# Matching a desired electronic permittivity within crystals of space group R3m

A crystal with an electronic permittivity of 5.447, within 0.200, is sought among 12 crystals of space group R3m. One candidate at a time is calculated with PBEsol in VASP.

For each candidate, the band gap has been calculated before. These values are summarised in the table that follows.

| candidate | band gap (eV) |
|---|---|
| ZnBeS2 | 2.687 |
| MgZnSe2 | 1.567 |
| HfSiGe4N8 | 1.893 |
| MgSc2O4 | 2.870 |
| LuGaO3 | 1.327 |
| KNaNb2O6 | 2.160 |
| ScGaO3 | 2.060 |
| Ca2TeSe | 2.524 |
| SiSnC2 | 0.873 |
| YAlAsP | 1.345 |
| ZnBe3Te4 | 1.584 |
| Ca3AsPO8 | 4.368 |

The choice of candidates is guided by earlier results for crystals of space group R3m. In these, the electronic permittivity is mostly lower when the band gap is larger.

Starting with MgSc2O4, the result is 4.139.

This result is too low, so the next candidate should have a smaller band gap. It is KNaNb2O6, with a band gap of 2.160 eV, and gives 5.454.

The result agrees with the target of 5.447 within the tolerance. This crystal is the one looked for.